## Selection of a crystal with a target volume per atom from crystals of space group R-3c

From a set of 9 crystals of space group R-3c, a crystal with a volume per atom of 21.10 Å³, allowing a deviation of 1.00 Å³, is to be found. Each candidate is calculated individually in the unnamed code at the PBE level.

Known values of the mean atomic mass for the candidates are collected in the table below.

```
candidate  mean atomic mass (u)
Cd3F                      89.06
Ge3Se2                    75.17
Si3Se2                    48.44
Mg3I2                     65.34
Zr3Cl2                    68.91
Sn3Se2                   102.81
Cs2Br3                   101.11
ZrH6                      13.90
Mg2H3                     10.33
```

In earlier results for crystals of space group R-3c, the volume per atom is mostly larger when the mean atomic mass is higher. The selection of candidates is based on this. A first calculation is made for Sn3Se2, yielding 28.57 Å³. The last result exceeds the target. A candidate with a lower mean atomic mass is therefore calculated: Cd3F (89.06 u), which yields 20.89 Å³. With this result inside the tolerance, the crystal is identified as the one sought, after two runs.